## Which of the crystals that contain tin reaches the target formation energy

The target is a formation energy of -1.608 eV/atom, within 0.070 eV/atom, among 10 crystals that contain tin. We evaluate the candidates singly with PBE in the unnamed plane-wave code. The following table collects the volume per atom of the candidates, taken from earlier calculations.

```
candidate      structure  volume per atom (Å³)
K2SnPbI6          P4/mmm                 50.58
Co3NiAu2Sn2         Fmmm                 14.76
Sn4Te2SeS5            Cm                 27.56
Zn4SiGeSn2O12         R3                 10.49
RuSnPb2O6         P4/mmm                 13.35
SnC               P6_3mc                 16.44
SrZnSn2O6         P4/mmm                 13.43
ZrSn3S8             R-3m                 24.50
Sr2ZrSnO6         P4/mmm                 14.19
SiGe2Sn             Imm2                 25.76
```

The search draws on earlier results for crystals that contain tin, in which the formation energy is mostly higher where the volume per atom is larger.

For Sn4Te2SeS5, the first candidate, we obtain a formation energy of -0.280 eV/atom. Since the value lies above the target, we choose a smaller volume per atom and calculate Zn4SiGeSn2O12 (10.49 Å³), which gives -1.596 eV/atom. It is the crystal the search is after, so no further candidate is checked.